# Setting the mean nearest-neighbour distance of GaSbTe2Se (R3m) by adjusting the pressure

Problem: find the pressure for which the mean nearest-neighbour distance of GaSbTe2Se (R3m) is 2.8138 Å, within 0.0020 Å. Method: calculations with r2SCAN+D3(BJ), carried out in VASP 6.6.1. Keep in mind that the crystal can be computed at 0, 1, 2 and 4 GPa only.

Starting at 0 GPa, we obtain 2.8345 Å. The value so far is too high. Since pressure usually brings the atoms closer together, the next setting to try is 2 GPa, which gives 2.8126 Å. This is within the tolerance of the target, so the search ends here.